Among 15 crystals that contain bismuth, we look for a density of 11.5 g/cm³. Anything within 0.2 g/cm³ will do. The density comes from vdW-DF-C09 calculations in SIESTA 5.4.2, done for one candidate after another.

Each candidate's mean atomic mass is known in advance. The table gives it:

```json
[
  {"candidate": "Bi2Sb2Te3Se3", "structure": "Cm", "mean atomic mass (u)": 128},
  {"candidate": "BiSCl", "structure": "Pnma", "mean atomic mass (u)": 92},
  {"candidate": "VBiC2", "structure": "P3m1", "mean atomic mass (u)": 71},
  {"candidate": "Ca3TaBiO7", "structure": "I4mm", "mean atomic mass (u)": 52},
  {"candidate": "Bi4Se5S", "structure": "Pm", "mean atomic mass (u)": 126},
  {"candidate": "AuPdBi8", "structure": "C222", "mean atomic mass (u)": 198},
  {"candidate": "YBi2SbS6", "structure": "Cm", "mean atomic mass (u)": 82},
  {"candidate": "PdBi", "structure": "NiAs type", "mean atomic mass (u)": 158},
  {"candidate": "La4Bi3", "structure": "I-43d", "mean atomic mass (u)": 169},
  {"candidate": "AlBiO3", "structure": "R3c", "mean atomic mass (u)": 57},
  {"candidate": "BaPd2Bi2", "structure": "P4/mmm", "mean atomic mass (u)": 154},
  {"candidate": "ZnNiBi2", "structure": "P-3m1", "mean atomic mass (u)": 136},
  {"candidate": "Ca2TaBiO6", "structure": "P2_1/c", "mean atomic mass (u)": 57},
  {"candidate": "BiAs", "structure": "R3m", "mean atomic mass (u)": 142},
  {"candidate": "TiFeBi2O6", "structure": "R-3", "mean atomic mass (u)": 62}
]
```

Among crystals that contain bismuth, a higher mean atomic mass mostly goes with a higher density. This guides our choice.

Our first calculation is for YBi2SbS6. It gives 5.5 g/cm³.

To bring the value up, the next candidate has a higher mean atomic mass: La4Bi3 (169 u). The result is 8.4 g/cm³.

Since the value is too low, a crystal with a higher mean atomic mass is chosen next. This is AuPdBi8, with 198 u, and it gives 11.5 g/cm³.

This crystal is the one we were looking for.